# Looking for the biaxial strain in the (110) plane that gives GaP (zinc blende) the wanted maximum zone-centre phonon frequency without LO shift

At which biaxial strain in the (110) plane does the maximum zone-centre phonon frequency without LO shift of GaP (zinc blende) come to 360.13 cm⁻¹, give or take 0.90 cm⁻¹? We answer this with r2SCAN+D3(BJ)-ATM runs in the unnamed plane-wave code. The available settings are limited to -1, 0, +1 and +2 %, and the answer must be sought among these.

We started at 0 % and got 364.23 cm⁻¹. That is too high, and one run doesn't show which way to go, so we tried -1 % next. It gives 373.46 cm⁻¹. Wrong way. A run at +1 %, on the opposite side, gives 360.30 cm⁻¹. This falls within the tolerance of the target, and the search ends after three runs.

Below is the full list of runs described above, kept in run order.

| strain (%) | max. phonon at Γ, no LO shift (cm⁻¹) |
|---|---|
| 0 | 364.23 |
| -1 | 373.46 |
| 1 | 360.30 |